My target is a uniaxial stress of 0.78 GPa for AlGaSbAs (P3m1), with a tolerance of 0.08 GPa. I vary the strain along [1-100] under uniaxial stress and calculate each setting with PBE in the unnamed plane-wave code. Runs are possible only at -1, -0.5, +0.5 and +1 %, so the answer has to come from these settings.

I started at -1 %, which gives -0.78 GPa. The value so far was too low. Since more stretching needs more tensile stress, I moved to +0.5 %, on the side this points to, and obtained 0.32 GPa. From a straight line through the two most recent points, the target should be near +1.13 %. Running at +1 %, the closest available setting, gives 0.77 GPa. That is close enough to the target of 0.78 GPa, and the search ends here.

The runs described in this report are summarised below in the order they were made.

| strain (%) | uniaxial stress (GPa) |
|---|---|
| -1 | -0.78 |
| 0.5 | 0.32 |
| 1 | 0.77 |